### Which biaxial strain in the (001) plane gives the wanted minimum direct gap for K3SiF7 (P4/mbm)

At which biaxial strain in the (001) plane does the minimum direct gap of K3SiF7 (P4/mbm) equal 7.215 eV, within 0.007 eV? Calculations with r2SCAN+rVV10 in VASP 6.6.1 settle it. Relaxation of the structures was done first, with r2SCAN. The search is limited to -2.25, -1.5, -0.75 and 0 %. Runs cannot be made at any other setting.

The search starts at 0 %. The result is 7.063 eV.

The first run used the setting at one end of the range. Its value was too low. Only settings on one side remain. The next run uses -0.75 %. It gives 7.112 eV.

A linear estimate from the last two runs points to about -2.33 %. The closest setting that can be used is -2.25 %. The result there is 7.211 eV.

The result meets the target of 7.215 eV within the tolerance. The search stops after three runs.